# Films with (110) faces with a desired electron affinity

Which of 14 films with (110) faces has an electron affinity of 5.3 eV, within 0.1 eV? We calculate the electron affinity one candidate at a time with r2SCAN+rVV10 in VASP. The calculations use structures previously relaxed with r2SCAN. Previously calculated band gaps of the candidates are given below.

<table>
<tr><th>candidate</th><th>crystal structure</th><th>film</th><th>band gap (eV)</th></tr>
<tr><td>AlN(110)</td><td>zinc blende</td><td>7.7 Å</td><td>2.794</td></tr>
<tr><td>Rb2ICl(110)</td><td>P4/mmm</td><td>14.6 Å</td><td>4.137</td></tr>
<tr><td>HgS(110)</td><td>zinc blende</td><td>16.7 Å</td><td>0.491</td></tr>
<tr><td>MgSiAs2(110)</td><td>I-42d</td><td>6.3 Å</td><td>0.595</td></tr>
<tr><td>HgSe(110)</td><td>zinc blende</td><td>8.7 Å</td><td>0.811</td></tr>
<tr><td>BP(110)</td><td>zinc blende</td><td>19.2 Å</td><td>0.601</td></tr>
<tr><td>Mg2SeS(110)</td><td>P4/mmm</td><td>13.3 Å</td><td>2.890</td></tr>
<tr><td>SiGe(110)</td><td>zinc blende</td><td>5.9 Å, H-capped</td><td>1.755</td></tr>
<tr><td>Ga3AsN2(110)</td><td>Cmc2_1</td><td>10.3 Å</td><td>1.512</td></tr>
<tr><td>GeO2(110)</td><td>rutile</td><td>15.6 Å</td><td>2.143</td></tr>
<tr><td>GaInS3(110)</td><td>C2/m</td><td>11.0 Å</td><td>0.479</td></tr>
<tr><td>ZrSiO4(110)</td><td>I4_1/amd</td><td>9.4 Å</td><td>4.708</td></tr>
<tr><td>BN(110)</td><td>zinc blende</td><td>11.5 Å</td><td>3.060</td></tr>
<tr><td>BeSnAs2(110)</td><td>I-42d</td><td>4.0 Å</td><td>1.023</td></tr>
</table>

The choice is guided by earlier results for films with (110) faces: those with a larger band gap mostly have a smaller electron affinity. For Rb2ICl(110), the first candidate, the electron affinity is 1.2 eV. This is too low, so a crystal with a smaller band gap follows: GaInS3(110) (0.479 eV), giving 5.3 eV. The target is reached by GaInS3(110), at 5.3 eV.